Here's a search for the biaxial strain in the (001) plane at which BaSr2Sn3O9 (P4/mmm) has a band gap of 2.54 eV (tolerance 0.06 eV). All runs are HSE06@PBE, done in GPAW 26.7.0. The crystal structures were relaxed beforehand with a different method, PBEsol. Keep in mind that runs are only possible at -3, -1.5, 0, +1.5 and +3 %, so the answer has to be one of those settings.

Starting at 0 %, the result is 2.93 eV. Too high. With only one point it isn't clear which way to move, so I tried -3 % next and got 3.52 eV.

The linear estimate from the last two runs is about +2.0 %. I used the nearest available setting, +1.5 %, and got 2.65 eV. That was a step in the right direction but too small. At +3 %, further on, the result is 2.35 eV. No setting hits the target here. +1.5 % and +3 % are neighbours, and 2.54 eV lies between their results, but neither lands within the tolerance. The closest is +1.5 %, with 2.65 eV. A straight line between the two results reaches 2.54 eV at about +2.0 %.